Sought here is the strain along [001] under uniaxial stress that gives Ti2PdPtSi2 (Pmn2_1) a volume per atom of 14.88 Å³ within 0.01 Å³. The values come from PBE in VASP 6.6.1. Runs are possible only at -2.4, -1.2, 0, +1.2 and +2.4 %.

First run: 0 %, giving 14.95 Å³.

Next is -1.2 %, chosen because stretching a crystal usually gives it more volume and the value so far is too high. It gives 14.88 Å³. This falls within the tolerance, so the search for 14.88 Å³ ends with two runs.